### Finding the thickness of a film with (10-10) faces at which AlCuO2 (P6_3/mmc) reaches a target mean nearest-neighbour distance

Our aim is to find the thickness of a film with (10-10) faces at which AlCuO2 (P6_3/mmc) has a mean nearest-neighbour distance of 1.8341 Å, within 0.0010 Å. To this end we carry out a series of r2SCAN calculations in the unnamed plane-wave code. We should keep in mind that runs are possible only at 4.9, 7.4, 9.9 and 12.3 Å.

Our first run is made at 9.9 Å and returns 1.8503 Å. This is too high, and a single run does not tell us which way to move, so we make a second run at 4.9 Å. It gives 1.8337 Å. That falls within the tolerance, so no further runs are needed, and the search is complete after two runs.